From a set of 11 carbon-doped crystals that contain nitrogen, a crystal with a substitution energy of 3.42 eV, within 0.10 eV, is to be found. For this, PBEsol calculations in the unnamed code are carried out on one candidate after another.

The table below lists the change in volume per atom of each candidate, as obtained in earlier calculations.

```
candidate  crystal structure                     defect  change in volume (%)
Sc4AlN5                 I4/m  C-doped, cell of 30 atoms                  0.81
Co3CuN                 Pm-3m  C-doped, cell of 40 atoms                  0.02
Hf3Ge3N8                Imm2  C-doped, cell of 28 atoms                  1.29
Sc5InN6                 C2/m  C-doped, cell of 24 atoms                  0.90
ScAlN2                  P3m1  C-doped, cell of 36 atoms                  0.82
ZrHfN2                    Pm  C-doped, cell of 24 atoms                  0.63
HfTi4N5                 R-3m  C-doped, cell of 40 atoms                  0.34
InBSbN                   R3m  C-doped, cell of 28 atoms                  0.07
Y2ScInN4                P4mm  C-doped, cell of 32 atoms                  0.66
HfTaNb4N6               Amm2  C-doped, cell of 24 atoms                  0.37
HfGe2N4                   Cc  C-doped, cell of 28 atoms                  0.97
```

Earlier results show a trend for carbon-doped crystals that contain nitrogen: those with a larger change in volume per atom mostly have a higher substitution energy. Candidates are chosen with this in mind. Beginning with C-doped HfTi4N5, the calculation yields a substitution energy of 1.74 eV. As the value is too low, a candidate with a larger change in volume per atom is selected, namely C-doped Sc4AlN5, with 0.81 %. Its result is 4.06 eV. From the last two results, a straight line gives a change in volume per atom of about 0.68 % as the estimate for the target. The candidate closest to it among those remaining is C-doped Y2ScInN4 (0.66 %), for which the calculation gives 3.42 eV. The result matches the target of 3.42 eV within the tolerance, so this crystal is the one sought, found after three runs.